**The lattice parameter c of Ni4Si3Ge (R3) as a function of share of Ni replaced by Fe**

The aim is to find the share of Ni replaced by Fe at which the lattice parameter c of Ni4Si3Ge (R3) reaches 7.947 Å, within 0.010 Å. This is determined by a series of PET-OMat-S calculations in UPET. Calculations are available only at the following settings: 0, 6.25, 12.5 and 25 %.

Starting at 12.5 %, one obtains 7.914 Å. The result lies below the target. To establish which way to proceed, the calculation is repeated at 25 %, with the result 7.851 Å. The last two results, joined by a straight line, point to about 6.0 %. Calculation at the nearest available setting, 6.25 %, returns 7.970 Å. The search ends without a setting that satisfies the tolerance. Between the neighbouring settings 6.25 % and 12.5 % the result passes the target of 7.947 Å, but neither is close enough. The best available is 6.25 %, at 7.970 Å. Linear interpolation places the target at about 8.8 %.